**Finding the biaxial strain in the (100) plane that gives WO3 (P2_1/c) a wanted minimum direct gap**

At which biaxial strain in the (100) plane does WO3 (P2_1/c) have a minimum direct gap of 1.690 eV, within 0.030 eV? To find out, we run PBEsol calculations in VASP 6.6.1 at several settings. Here the available settings are -3, 0, +1.5 and +3 %, and results exist for no others.

The first run, at 0 %, gives 1.480 eV.
This is too low, and with a single run it is not clear which way to go, so a second run is made at -3 %. It gives 1.685 eV.
Since this lies within the tolerance of the target value, we stop here, having made two runs in total.